For 16 crystals of space group Cm, the question is which one has a density of 5.0 g/cm³ within 0.1 g/cm³. Runs use rigid-ion Morse with LAMMPS 22 Jul 2025, one crystal at a time. The mean atomic mass is already known for each candidate:

```
candidate      mean atomic mass (u)
Zr2SiGeO8                     34.26
ZrSi4Ge2SnO16                 30.15
MgZnAl4O8                     23.26
MnZn5O6                       39.82
MgZnGe2O6                     33.09
Mg3Zn4O7                      31.89
ZrGe3O8                       36.43
MgZn3O4                       35.56
ZnSiO3                        28.29
MgZnSi2O6                     24.18
MgZnSiO4                      25.97
ZrTiO4                        33.85
Al2SiSnO7                     28.43
MgZn4O5                       36.58
Sc2TiSiO7                     25.26
MgZrO3                        32.71
```

Within crystals of space group Cm, earlier data link a higher mean atomic mass with a higher density in most cases. This guides the choice, and the rule is not applied beyond crystals of space group Cm.

First candidate: MgZnSi2O6, giving 4.0 g/cm³. This is too low, so a crystal with a higher mean atomic mass is next: MgZrO3, with 32.71 u. It gives 4.5 g/cm³. Below target, so a higher mean atomic mass is needed. MgZn4O5, at 36.58 u, gives 5.2 g/cm³. Linear estimate: a mean atomic mass of about 35.47 u. The nearest remaining candidate, MgZn3O4 (35.56 u), gives 5.0 g/cm³. This crystal is the one that was looked for. No further candidates are checked.